## The minimum direct gap of ZnS (wurtzite) as a function of strain along [0001] under uniaxial stress

For ZnS (wurtzite) I wanted the strain along [0001] under uniaxial stress at which the minimum direct gap reaches 2.33 eV, within 0.01 eV. I searched for it with LDA calculations in SIESTA. Runs can be done at 0, +0.8, +1.6 and +2.4 % and at no other setting.

The search began at +2.4 %, with a result of 2.26 eV. The first run, made at the limit of the available settings, produced a value that was too low. All remaining candidates therefore lay on one side of it, and of these I took +0.8 %, which gave 2.39 eV. The last two runs put the target at about +1.54 % on a straight line. At +1.6 %, the nearest available setting, I got 2.33 eV. Since this lies within the tolerance, no further runs were needed. The search took three runs in total.

All runs mentioned so far are listed below in the order in which they were run.

```
strain (%),minimum direct gap (eV)
2.4,2.26
0.8,2.39
1.6,2.33
```